The question is at which pressure the band gap of SiGeO4 (P321) reaches 4.76 eV. A tolerance of 0.02 eV is allowed. Calculations with SCAN in VASP answer it. Only the following settings can be computed: 0, 3, 6 and 9 GPa.

At 3 GPa, the first run yields 4.65 eV. The value is too low. With one run, the direction is unclear. We add a run at 9 GPa, with result 4.82 eV.

From the last two runs, a straight line gives about 6.9 GPa. We take 6 GPa, the nearest setting. It returns 4.76 eV. The result is close enough to 4.76 eV. No further run is needed.